# Search over strain along [001] under uniaxial stress for a given band gap of SnO2 (I4_1/amd)

The question addressed here is at which strain along [001] under uniaxial stress the band gap of SnO2 (I4_1/amd) comes to 4.19 eV, allowing a deviation of 0.01 eV. Calculations with PBE0@PBE, run in GPAW, are used to answer it. Structural relaxation was done in a separate, earlier step with LDA, and the values here were computed on the resulting structures. Calculations in this data set can be run only at 0, +1, +2 and +3 %, and no intermediate settings are available.

The search begins at 0 %, where the result is 4.23 eV. The search began at one end of the settings, where the result turned out too high. Only one direction was left open after that, and the following run, at +2 %, gave 4.14 eV. Drawing a straight line through the two most recent results puts the target at about +0.9 %. The closest setting that can be used is +1 %, which gives 4.19 eV. The result falls within the tolerance around the target 4.19 eV, which ended the search after three runs.